Objective: a formation energy of -2.4146 eV/atom ± 0.0400 eV/atom for Ge3SnO8 (P2), reached by adjusting the share of Ge replaced by Si. Method: PBEsol, run in VASP. Only 0, 33.3, 66.7 and 100 % are available as settings for the runs.

A first run at 0 % gives a value of -1.7342 eV/atom. With 33.3 %, the next run gives -1.9769 eV/atom. This follows from the first run, which used the outermost setting and returned a value that was too high, so only one side of the range was left to search.

The last two runs, joined by a straight line, point to roughly 93 %. Run at 100 %: -2.4413 eV/atom. This is within tolerance of the target, and the search ends.